To find the biaxial strain in the (010) plane that gives NiGe (Pnma) a volume per atom of 13.20 Å³ (within 0.01 Å³), I ran UPET with PET-OMAD-S at several settings. The calculations can only be done at -0.8, 0, +0.8 and +1.6 %, so those are the values to pick from.

The starting point was 0 %, which gave 13.10 Å³. So far the value is too low. Since stretching a crystal usually gives it more volume, the next setting should be +0.8 %. It gives 13.15 Å³.

A linear estimate from the last two runs puts the target near +1.60 %. I used +1.6 %, the closest setting available. The result was 13.20 Å³. This lies within the tolerance of the target. The search took three runs.